The problem is to find the biaxial strain in the (0001) plane at which the in-plane stress of ZnCd2HgS4 (P3m1) reaches 2.1 GPa, within 0.2 GPa. Calculations with Stillinger-Weber in LAMMPS are used to answer it. The search is restricted to the settings at which runs can be performed, namely -1.6, -0.8, +0.8 and +1.6 %.

At -1.6 %, the initial run gives -2.3 GPa. Because more stretching needs more tensile stress, a result that is too low tells us on which side of the current setting to look. The next run uses +0.8 % and yields 1.1 GPa. A straight line through the last two runs reaches the target at about +1.51 %. The nearest available setting is +1.6 %, which gives 2.1 GPa. This agrees with the target within the tolerance, and the search concludes.